# Screening crystals of space group Imm2 by estimated Vickers hardness

The task is to find which of 14 crystals of space group Imm2 comes to an estimated Vickers hardness of 13.37 GPa, allowing 0.30 GPa. The candidates are calculated with PET-OMat-S in UPET 0.3.1, one at a time.

For each candidate, the bulk modulus has been calculated before, and the values are given in the table below.

<table>
<tr><th>candidate</th><th>bulk modulus (GPa)</th></tr>
<tr><td>Ga4InSb2As3</td><td>49.34</td></tr>
<tr><td>Al5As4P</td><td>70.18</td></tr>
<tr><td>Al3PN2</td><td>137.06</td></tr>
<tr><td>Al7As2P3N2</td><td>93.63</td></tr>
<tr><td>AlGaInN3</td><td>155.95</td></tr>
<tr><td>GeSn3C2</td><td>81.44</td></tr>
<tr><td>Ga3SbAsP</td><td>56.97</td></tr>
<tr><td>Al2GaIn2N5</td><td>151.13</td></tr>
<tr><td>Al2GaAsN2</td><td>123.47</td></tr>
<tr><td>Al3Sb2P</td><td>57.37</td></tr>
<tr><td>In3SbAsP</td><td>46.20</td></tr>
<tr><td>GaIn4As2P3</td><td>56.18</td></tr>
<tr><td>Al5GaIn2As8</td><td>60.76</td></tr>
<tr><td>AlGa4AsP4</td><td>73.46</td></tr>
</table>

Earlier results for crystals of space group Imm2 show that those with a higher bulk modulus mostly also have a higher estimated Vickers hardness. This was used to guide the choice of candidates.

The first candidate is Ga3SbAsP, and its estimated Vickers hardness comes out as 5.30 GPa. The result lies below the target, so Al2GaIn2N5 is tried next, as its bulk modulus is higher (151.13 GPa). It gives 12.98 GPa. A linear estimate points to a bulk modulus of about 155.91 GPa. Among the remaining crystals, AlGaInN3 is closest (155.95 GPa). For it, 13.35 GPa is found. Since this lies within the tolerance, this crystal is the one being searched for.